### Finding a given mean nearest-neighbour distance within crystals of three elements

Which of 10 crystals of three elements has a mean nearest-neighbour distance of 1.92 Å, within 0.03 Å? The mean nearest-neighbour distance is calculated with r2SCAN+rVV10 in the unnamed code, one candidate at a time.

Known mean atomic masses of the candidates:

| candidate | structure | mean atomic mass (u) |
|---|---|---|
| HfPb3O8 | Immm | 77.34 |
| OsAsS | P2_1/c | 99.07 |
| ZnCdSe2 | R3m | 83.93 |
| NbVO5 | Cm | 31.98 |
| Mn2AlCo | F-43m | 48.95 |
| Pb4Bi2O | I4/mmm | 180.39 |
| Ga2CoS4 | P-3m1 | 46.66 |
| Bi4Te3S3 | C2/m | 131.49 |
| Ge3SnO8 | Pmmm | 38.72 |
| GeSnO4 | Cmmm | 42.56 |

The choice draws on earlier results for crystals of three elements: there, a higher mean atomic mass usually comes with a larger mean nearest-neighbour distance.

The search starts with ZnCdSe2, which gives 2.51 Å.

The value exceeds the target, which points to a lower mean atomic mass. Ge3SnO8, with 38.72 u, gives 1.90 Å.

With this result, the crystal sought is found after two runs.